Among 16 crystals of space group Amm2, one with a formation energy of −1.5458 eV/atom, within 0.1000 eV/atom, is sought. Calculations with PBE in CP2K are run one candidate at a time. The following table lists the candidates with their mean atomic mass, known beforehand.

| candidate | mean atomic mass (u) |
|---|---|
| HfTiSi4 | 56 |
| ZrWSi3Ge | 72 |
| AlIn3As4 | 84 |
| Sr2ZrPbO6 | 57 |
| Zr2VCo3Si3 | 55 |
| AlIn3P4 | 62 |
| CaTi2PbO6 | 44 |
| Ba2CaHf3O9 | 66 |
| MnFeCoPt | 91 |
| W2Mo2Si5Ge3 | 76 |
| Ni2Pd2PtRuSi3 | 79 |
| VSn2SbO6 | 51 |
| Na3TaNb2O9 | 39 |
| Sr2ZrHfO6 | 54 |
| Cd4TeSe2S | 96 |
| AlIn3Sb4 | 107 |

We choose candidates using a trend in earlier results for crystals of space group Amm2. In these, the formation energy is mostly higher when the mean atomic mass is higher.

1. We start with Ni2Pd2PtRuSi3, which gives −0.5554 eV/atom.
2. This is too high, so the next candidate has a lower mean atomic mass: AlIn3P4, with 62 u. It gives −0.3555 eV/atom.
3. This goes against the rule of thumb. AlIn3P4 moved the result away from the target, so other factors besides the mean atomic mass matter. The search continues. Since the value is too high, we move to a lower mean atomic mass. The candidate is Na3TaNb2O9 (39 u), which gives −2.5733 eV/atom.
4. A straight line through the last two points suggests a mean atomic mass of about 50 u. The candidate left that comes nearest is VSn2SbO6, with 51 u. It gives −1.5138 eV/atom.

The result is close enough to the target of −1.5458 eV/atom. This crystal is the answer, found after four runs.